The aim is a crystal among 11 point defects in crystals that contain carbon whose substitution energy is 2.64 eV, within 0.07 eV. The substitution energy is obtained with r2SCAN+rVV10 in the unnamed plane-wave code for one candidate after another.

The table lists the change in volume per atom of each candidate from earlier calculations.

\begin{tabular}{lrrr}
\hline
candidate & crystal structure & defect & change in volume (\%) \\
\hline
HfSiC2 & P3m1 & Ga-doped, cell of 72 atoms & 0.397 \\
Ta4NbC4 & I4/m & S-doped, cell of 36 atoms & 2.218 \\
AgBC4N4 & P-43m & Ga-doped, cell of 40 atoms & 5.312 \\
Y2CN2O2 & P6\_3/mmc & Si-doped, cell of 42 atoms & 1.787 \\
Ti3AlC2 & P6\_3/mmc & Hf-doped, cell of 48 atoms & 0.871 \\
C & P6\_3/mmc & B-doped, +3\% biaxial strain in the (0001) plane, cell of 48 atoms & 0.501 \\
Nb2Si3C5 & P3m1 & N-doped, cell of 40 atoms & -0.441 \\
Ga2CO & R3m & F-doped, cell of 28 atoms & 2.219 \\
Ti2Te2C & I4/mmm & As-doped, cell of 25 atoms & -1.038 \\
ZnCN2 & I-42d & Se-doped, cell of 32 atoms & 5.107 \\
Ta2GaC & P6\_3/mmc & V-doped, cell of 32 atoms & -0.921 \\
\hline
\end{tabular}

For point defects in crystals that contain carbon, earlier results link the change in volume per atom to the substitution energy: where the change in volume per atom is larger, the substitution energy is mostly higher. The choice of candidates follows this. B-doped C comes first and gives a substitution energy of 0.32 eV. Since the value is below the target, Se-doped ZnCN2 is chosen for its larger change in volume per atom of 5.107 %. Its result is 2.62 eV. This is the crystal that was looked for, and the search ends.